We look for the biaxial strain in the (001) plane at which FeRu (P4/nmm) has a net spin moment per atom of 1.106 μB. A deviation of up to 0.007 μB is accepted. The calculations use PBEsol in Quantum ESPRESSO. The only settings that can be computed are -1.5, 0, +1.5 and +3 %.

A first calculation at 0 % yields 1.085 μB. This value is too low. One run does not show which way to go. A second run is therefore made at -1.5 %. It gives 1.063 μB. A straight line through the last two runs reaches the target at about +1.4 %. The nearest available setting is +1.5 %. It gives 1.122 μB. The search ends without a match. The target 1.106 μB falls between the results of the neighbouring settings 0 % and +1.5 %. Neither lies within the tolerance. The best of the two is +1.5 %, at 1.122 μB. Interpolating linearly, the target would be reached near +0.9 %.